To identify which of 12 crystals of two elements reaches a minimum direct gap of 10.0 eV, within 0.2 eV, the candidates are calculated in turn with G0W0@PBE in VASP. The geometries were taken from an earlier relaxation with rVV10.

Values of the mean atomic mass are known for all candidates and are summarised below.

```
candidate	structure	mean atomic mass (u)
PbI2	P6_3mc	154
GeS	Pnma	52
GaN	P6_3/mmc	42
GeTe	wurtzite	100
PbBr2	P6_3mc	122
AlN	P6_3/mmc	20
PbI2	R-3m	154
BN	wurtzite	12
PbCl2	P6_3mc	93
GeTe	rock salt	100
BN	P-6m2	12
BN	R3m	12
```

For crystals of two elements, a higher mean atomic mass has mostly been found together with a smaller minimum direct gap. The next candidate is chosen on this basis.

1. The search starts with GeS, giving 1.7 eV.
2. This is too low, so a crystal with a lower mean atomic mass is taken next: BN (wurtzite), with 12 u. It gives 10.1 eV.

The crystal sought is thus found after two runs.